# Band gap across crystals of 5 elements: locating a wanted value

This search goes through 12 crystals of 5 elements to find one whose band gap is 4.51 eV, within 0.20 eV. Candidates are run one at a time with WC in Quantum ESPRESSO 7.5. The crystal structures were relaxed beforehand with PBEsol, a different method from the one used for these values.

The following table gives the known mean atomic mass of each candidate.

| candidate | mean atomic mass (u) |
|---|---|
| HfTiSnPbO6 (F-43m) | 64.83 |
| ZrHfTiPb3O9 (P3m1) | 72.21 |
| Na2ScH4ClO4 (P4/nmm) | 16.20 |
| ZrSiGeSnO8 (Pm) | 36.55 |
| ScFeBiSbO6 (R3) | 52.75 |
| Cd3Hg3TeSe2S3 (P31m) | 110.06 |
| PdPtIr2Si2Ge2 (Pm) | 110.92 |
| Na2BH4ClO4 (P4/nmm) | 13.36 |
| Al8CoCuRh2Ru4 (Cmmm) | 59.28 |
| SrZrTiPbO6 (P4mm) | 52.99 |
| Cu4Hg2GeSnTe8 (Amm2) | 116.72 |
| SrZr2Nb2Pb2O12 (R-3m) | 55.91 |

The search is guided by a trend seen in earlier results for crystals of 5 elements. Those with a higher mean atomic mass mostly have a smaller band gap.

For the first candidate, Cd3Hg3TeSe2S3, the calculation gives 0.00 eV.

Too low, so we choose a lower mean atomic mass. The next candidate is Na2ScH4ClO4 (16.20 u), which gives 4.54 eV.

This crystal therefore meets the target of 4.51 eV, and the search is complete after two runs.